## A search over crystals that contain tungsten for a target maximum zone-centre phonon frequency without LO shift

Take 13 crystals that contain tungsten. We look for a maximum zone-centre phonon frequency without LO shift of 289.07 cm⁻¹, with a tolerance of 10.00 cm⁻¹. We calculate one crystal after another with PBE+D3(BJ) in the unnamed plane-wave code.

Here is the bulk modulus of each candidate. We know these from earlier calculations.

```
candidate            bulk modulus (GPa)
TaNbW2Se4S4 (P-6m2)               58.06
WMoS2O2 (P-6m2)                   79.33
WMoO4 (Cm)                       104.72
NbW2MoS8 (Pmm2)                   62.62
WMo3S8 (P-6m2)                    62.39
ReW2MoS8 (Pmm2)                   58.39
TaWS4 (Pmma)                      60.66
WMoS4 (P-6m2)                     63.25
ZrW3Se8 (P-6m2)                   50.76
WMoTe2S2 (P-6m2)                  56.90
WPI (P6_3mc)                      76.42
WMoO4 (P-3m1)                    106.13
WMoSe2S2 (Pm)                     60.73
```

Among crystals that contain tungsten, earlier results link the two properties. A higher bulk modulus mostly comes with a higher maximum zone-centre phonon frequency without LO shift. That guides the next choice. Take ReW2MoS8 first. It gives 432.13 cm⁻¹. The result is too high, so the next bulk modulus should be lower. ZrW3Se8 has 50.76 GPa. It gives 293.50 cm⁻¹. This meets 289.07 cm⁻¹ within the tolerance. So the search has found its crystal.